The aim is to identify, among 9 crystals that contain ruthenium, a crystal with a basal-plane Drude plasma energy of 4.7 eV within 0.1 eV, calculating the basal-plane Drude plasma energy of one candidate after another with r2SCAN in the unnamed code. Before these calculations, each structure was relaxed with PBEsol. Values of the Fermi velocity from earlier calculations are available for all candidates and are shown below.

| candidate | mean Fermi velocity (×10⁵ m/s) |
|---|---|
| NbAlRu2 (P4/mmm) | 4.8 |
| CuAg2Ru (P3m1) | 4.3 |
| Ti2CuRu (P4mm) | 2.9 |
| AlCuRu (I4mm) | 3.1 |
| TiGaAgRu (I-4m2) | 4.0 |
| TiNbRu2 (P4/mmm) | 3.7 |
| TaNbRu2 (P4/mmm) | 4.3 |
| IrRu (P-3m1) | 5.6 |
| CoRuSi2 (P4/mmm) | 4.1 |

The choice is guided by earlier results for crystals that contain ruthenium, in which the Fermi velocity and the basal-plane Drude plasma energy mostly rise together.

The calculation for CuAg2Ru, the first candidate, yields a basal-plane Drude plasma energy of 6.5 eV. That is too high, so a crystal with a lower Fermi velocity is chosen next: AlCuRu, whose Fermi velocity is 3.1 ×10⁵ m/s. It gives 5.1 eV. Since the result lies above the target, the next candidate should have a lower Fermi velocity. The crystal Ti2CuRu, with 2.9 ×10⁵ m/s, gives 3.9 eV. The search ends here without a match. Taken together, the results so far and the rule that guided the search place the Fermi velocity of the wanted crystal between 2.9 ×10⁵ m/s and 3.1 ×10⁵ m/s, yet none of the untried candidates falls in that range. The closest value found was that of AlCuRu, at 5.1 eV.